Using VASP at the r2SCAN+rVV10 level, we calculate the density of states near the Fermi level of 10 crystals that contain ruthenium one at a time until a value of 0.83 states/eV per atom, within 0.03 states/eV per atom, is found. The geometries used here were obtained from earlier relaxations with r2SCAN. Known values of the mean atomic mass for all candidates are summarised as follows.

```
candidate	mean atomic mass (u)
IrRu (P-3m1)	147
NiPdRuSi6 (Imm2)	48
CrRuWN3 (P3m1)	63
Ta2Ru3MoSi3 (Amm2)	94
Ca2ZrRuO6 (P4/mmm)	37
Sr2RuSnO6 (P4/mmm)	49
IrRuSiGe (P2_1)	99
Co5RuW2 (Amm2)	95
Sr2HfRuO6 (I4/m)	55
AlCu2Ru (Heusler)	64
```

Previous results for crystals that contain ruthenium reveal a positive correlation: those with a higher mean atomic mass mostly exhibit a higher density of states near the Fermi level. This informs the order of evaluation.

The first candidate, Sr2RuSnO6, gives a density of states near the Fermi level of 0.19 states/eV per atom. Since the result lies below the target, the next candidate should have a higher mean atomic mass. The choice is IrRu (147 u), giving 0.84 states/eV per atom. This crystal therefore meets the criterion of 0.83 states/eV per atom, and the search concludes after two runs.